Finding the share of S replaced by Se that gives PbS (rock salt) a target lattice parameter a

The task is to find the share of S replaced by Se at which PbS (rock salt) has a lattice parameter a of 6.07 Å, within 0.01 Å. Calculations with PBE in VASP provide the answer. You can run the calculation only at 0, 25, 50, 75 and 100 %.

You start at 0 % and obtain 6.01 Å.

Since the first run sits at an end of the available range and falls short of the target, the search continues on the one side that is left. The next run uses 25 % and gives 6.07 Å. The value is within the tolerance, and the search ends after two runs.